Search over biaxial strain in the (010) plane for a prescribed mean nearest-neighbour distance of TiMo6 (Fmmm)

This section describes a search for the biaxial strain in the (010) plane that brings the mean nearest-neighbour distance of TiMo6 (Fmmm) to 2.6730 Å, within 0.0030 Å. All runs use PBEsol in VASP. Runs can be carried out at -2.4, -1.6, -0.8 and 0 % only.

At 0 %, the starting point, the calculation returns 2.6946 Å. With the value too high, the relation that stretching a crystal usually moves its atoms apart determines the side on which to continue. The run at −1.6 % returns 2.6522 Å.

A straight line through the last two runs reaches the target at about −0.82 %. The nearest available setting is −0.8 %, which gives 2.6733 Å. This result is within the tolerance, and the search ends after three runs.

A complete record of the runs described above, in the order of execution, is given below.

| strain (%) | mean nearest-neighbour distance (Å) |
|---|---|
| 0 | 2.6946 |
| −1.6 | 2.6522 |
| −0.8 | 2.6733 |